## Finding the pressure that gives Ni3Sn2Bi2 (Cm) a chosen mean nearest-neighbour distance

We want the pressure that brings the mean nearest-neighbour distance of Ni3Sn2Bi2 (Cm) to 2.644 Å, to within 0.003 Å. Calculations with MACE-MPA-0 in MACE are used to find it. Only the settings 0, 3, 6 and 9 GPa can be used for runs.

We start at 0 GPa and obtain 2.669 Å. So far the result is too high, and pressure usually brings the atoms closer together. The search therefore moves to 6 GPa, on the side that corrects this, and obtains 2.623 Å. The linear estimate from the last two runs is about 3.3 GPa, so the next run is at 3 GPa, the nearest available setting. It gives 2.645 Å. With that, the target is reached within the tolerance and the workflow stops.

The following table gives each run from the steps above, in the order in which they were made.

```
pressure (GPa)  mean nearest-neighbour distance (Å)
0                                             2.669
6                                             2.623
3                                             2.645
```